For Zn2TeSe (P3m1), the task is to find the pressure at which the change in volume per atom comes to -10.4 %, give or take 0.4 %. The runs were done with PBEsol in GPAW. Since the calculations can only be done at 2, 4, 6 and 8 GPa, the question really comes down to which of these settings gets closest.

At 4 GPa, the starting point, the result is -5.9 %.
Too high so far. To see which way the value moves, a second run was made at 8 GPa, with the result -10.4 %.
So 8 GPa does it, with -10.4 % against a target of -10.4 %. In total the search needed two runs.